CHGNet 0.3.0 calculations with the chgnet package locate the pressure giving Sc2SeO2 (I4/mmm) a lattice parameter a of 3.6188 Å (tolerance 0.0060 Å). Calculations are available only at 0, 3, 6 and 9 GPa.

The first run, at 6 GPa, gives 3.5699 Å. With the value too low, the next step follows from physics: pressure usually shortens the lattice parameters. Hence 3 GPa, giving 3.6059 Å.

The last step did not go far enough. The next run, at 0 GPa, gives 3.6337 Å. The neighbouring settings 0 GPa and 3 GPa bracket the target of 3.6188 Å, but neither result is within tolerance. The closest is 3 GPa, with 3.6059 Å. Linear interpolation between the two reaches the target at about 1.6 GPa.